Using PBEsol in VASP, I searched for the strain along [0001] under uniaxial stress at which Al5C3N (P6_3/mmc) has a uniaxial stress of 5.910 GPa, within 0.600 GPa. Runs were only possible at -2, -1, +1 and +2 %, so the answer is limited to those points.

First try: -1 %, which gives -3.145 GPa.

Given that more stretching needs more tensile stress and that the result is too low, +1 % is next. That run returned 2.926 GPa.

Based on a straight line through the previous two runs, about +2.0 % should do it. Running at +2 %, the nearest option, gives 5.625 GPa.

Close enough: the result is within tolerance, and three runs were needed in total.

For reference, this table lists every run from the steps above, in order.

| strain (%) | uniaxial stress (GPa) |
|---|---|
| -1 | -3.145 |
| 1 | 2.926 |
| 2 | 5.625 |